Looking through crystals of two elements for a crystal of the right band gap

We want to find, among 13 crystals of two elements, one with a band gap of 1.20 eV (within 0.20 eV). Each candidate is calculated in turn using r2SCANh in the unnamed code. Each candidate's mean atomic mass is known beforehand and shown below.

```
candidate	structure	mean atomic mass (u)
KCl	rock salt	37
PbSe	zinc blende	143
RbBr	rock salt	83
ZnSe	zinc blende	72
Na2S	antifluorite	26
CdSe	zinc blende	96
NaCl	rock salt	29
MgI2	fluorite	93
MgS	rock salt	28
MgH2	rutile	9
KI	rock salt	83
NaCl	CsCl type	29
SrO	zinc blende	52
```

To choose the next candidate, it helps that for crystals of two elements a higher mean atomic mass has mostly gone with a smaller band gap in earlier results.

I started with MgS, whose band gap comes out as 4.06 eV. The value is above the target. A crystal with a higher mean atomic mass is needed, so I took KI (mean atomic mass of 83 u), and it gives 5.13 eV. For KI the result moved away from the target, which shows that the mean atomic mass alone is not a reliable guide. Since the result is too high, I moved to a crystal with a higher mean atomic mass, namely PbSe (143 u), which gives 1.18 eV. That is within tolerance, so this crystal is the answer to the search.